To find which of 9 crystals that contain aluminium has a maximum zone-centre phonon frequency without LO shift of 421.5 cm⁻¹ within 10.0 cm⁻¹, we run PET-OMat-S calculations in UPET 0.3.1, one candidate at a time.

Each candidate's mean atomic mass is known in advance, as the following table shows.

| candidate | structure | mean atomic mass (u) |
|---|---|---|
| Al3Cu3Ag2 | C2/m | 60.92 |
| AlCd3 | P-6m2 | 91.05 |
| Li2Al4NiPt | R-3m | 46.95 |
| Ti2AlN3 | C2/m | 27.46 |
| AlTlAg2S4 | I-4 | 71.92 |
| Al5Sb2As2P | R3m | 55.92 |
| Ti3Al3RhRu5 | P4mm | 69.40 |
| Al6CuIr | P-6m2 | 52.21 |
| Y3AlInN5 | Cm | 47.86 |

The choice is guided by earlier results for crystals that contain aluminium: those whose mean atomic mass is higher mostly have a maximum zone-centre phonon frequency without LO shift that is lower.

Our first calculation, for Al3Cu3Ag2, yields 308.6 cm⁻¹.

The value falls short, so we move to Li2Al4NiPt, with a lower mean atomic mass of 46.95 u, and obtain 448.5 cm⁻¹.

A linear estimate from the last two results points to a mean atomic mass near 49.65 u. The nearest remaining candidate is Y3AlInN5, at 47.86 u, which yields 579.0 cm⁻¹.

Contrary to expectation, Y3AlInN5 takes us further from the target. The mean atomic mass is evidently not the whole story, and the search continues. Since the result is above the target, the next candidate should have a higher mean atomic mass. We pick Al5Sb2As2P (55.92 u), which gives 418.8 cm⁻¹.

It therefore matches the target of 421.5 cm⁻¹, and the search is complete.